## The lattice parameter b of AgPtPb (Imma) as a function of share of Pb replaced by Mg

We look for the share of Pb replaced by Mg at which the lattice parameter b of AgPtPb (Imma) reaches 5.5947 Å, within 0.0600 Å, using LDA in VASP 6.6.1. We can run at 0, 25, 50, 75 and 100 % only.

We start at 50 % and obtain 5.3316 Å. Since the result falls short and a single run cannot show the direction, we probe 25 %. The result is 5.4013 Å. Not far enough yet. The next run, at 0 %, yields 5.7017 Å. Since 5.5947 Å falls between the results for the neighbouring settings 0 % and 25 %, and neither is within the tolerance, the search stops here. The nearer result is that of 0 %, 5.7017 Å. A straight line between the two reaches the target at roughly 9 %.